**Finding the biaxial strain in the (001) plane at which Ta3W2C5 (I4/mmm) reaches a target density**

The density of Ta3W2C5 (I4/mmm) should come to 14.905 g/cm³, within 0.040 g/cm³. Calculations in VASP with PBE show at which biaxial strain in the (001) plane this happens. Runs are possible only at -1.6, -0.8, 0, +0.8 and +1.6 %.

At 0 %, the first result is 14.731 g/cm³.

The current result is too low. It is known that stretching a crystal usually lowers its density. This points to -1.6 %, which gives 15.118 g/cm³.

A linear estimate places the target at about -0.72 %. Since -0.8 % is the nearest available setting, the next run uses it and gives 14.922 g/cm³.

The result is close enough to the target of 14.905 g/cm³. The search stops here.